I wanted to find the biaxial strain in the (010) plane at which Li2CuTeS3I (Cm) has a density of 3.60 g/cm³, give or take 0.01 g/cm³, and used PET-OMat-S in UPET to get there. I can only run the calculations at -1, 0, +1 and +2 %, so the answer has to come from one of those settings.

My first run was at 0 %, which gives 3.69 g/cm³. The current value is too high. I went to +2 % because stretching a crystal usually lowers its density, and that run returned 3.58 g/cm³. The target falls between 0 % and +2 %. At +1 %, between them, I get 3.64 g/cm³. Neither +1 % nor +2 % is within the tolerance, although 3.60 g/cm³ lies between their results and there is no setting in between. +2 % is the closest, giving 3.58 g/cm³. Linear interpolation gives about +1.7 % for the target.

For reference, this is the full list of runs, in the order they were done.

```
strain (%)  density (g/cm³)
0                      3.69
2                      3.58
1                      3.64
```